The target was a surface energy of 0.880 J/m², within 0.030 J/m², among 13 films that contain zinc. Calculations used PBE in the unnamed plane-wave code, one candidate at a time. Earlier calculations had already given the mean nearest-neighbour distance for every candidate. These values are shown in the table.

\begin{tabular}{lrrr}
\hline
candidate & crystal structure & film & mean nearest-neighbour distance (Å) \\
\hline
MgZn4S5(11-20) & R3m & 3.9 Å & 2.2751 \\
MgZn3Se2S2(11-20) & P3m1 & 10.0 Å & 2.3825 \\
TiZnO3(010) & Pna2\_1 & 10.2 Å & 1.8941 \\
Mg2ZnAg(110) & Heusler & 7.0 Å & 2.8623 \\
MgZn3Cd2O6(100) & C2 & 5.1 Å & 1.9508 \\
ZnSnO3(001) & C2/m & 7.6 Å & 1.9720 \\
MnZn4Se5(11-20) & R3m & 8.2 Å & 2.4368 \\
Zn2Cd2Te3Se(11-20) & R3m & 11.1 Å & 2.6465 \\
Zn2Cu5(11-20) & R-3m & 5.3 Å & 2.4931 \\
ZnCu2PbS4(100) & I-4 & 13.9 Å & 2.3105 \\
ZnCd3Te2Se2(11-20) & P3m1 & 4.4 Å & 2.5981 \\
ZnBe3Te2S2(11-20) & R3m & 3.8 Å & 2.1733 \\
K4ZnP2(11-20) & R-3m & 8.5 Å & 2.7804 \\
\hline
\end{tabular}

The search drew on earlier results for films that contain zinc, in which a larger mean nearest-neighbour distance mostly coincided with a lower surface energy. The first candidate was Zn2Cd2Te3Se(11-20), with a calculated surface energy of 0.211 J/m². Since the value fell short of the target, MgZn3Cd2O6(100) was chosen for its smaller mean nearest-neighbour distance of 1.9508 Å. Its result was 0.812 J/m². Linear estimate of the mean nearest-neighbour distance at the target: about 1.8721 Å. Nearest remaining candidate: TiZnO3(010) (1.8941 Å). Result: 0.997 J/m². Across three runs, the closest result was 0.812 J/m², obtained for MgZn3Cd2O6(100). The search rule and these results indicated that the wanted crystal should have a mean nearest-neighbour distance between 1.8941 Å and 1.9508 Å. None of the untried candidates fell between these values, so the search ended without a match.